At what pressure does the lattice parameter c of WMoO6 (P4cc) reach 7.804 Å, within 0.009 Å? We answer this with PBEsol calculations in VASP 6.6.1. The settings open to us are limited to 0, 2.5, 5 and 7.5 GPa.

The run at 7.5 GPa comes out at 7.755 Å. The current value is too low. As pressure usually shortens the lattice parameters, 2.5 GPa is the sensible next step, and it gives 7.858 Å. A straight line through the last two runs reaches the target at about 5.1 GPa. The nearest available setting is 5 GPa, which gives 7.801 Å. That meets the tolerance, and the search finishes after three runs.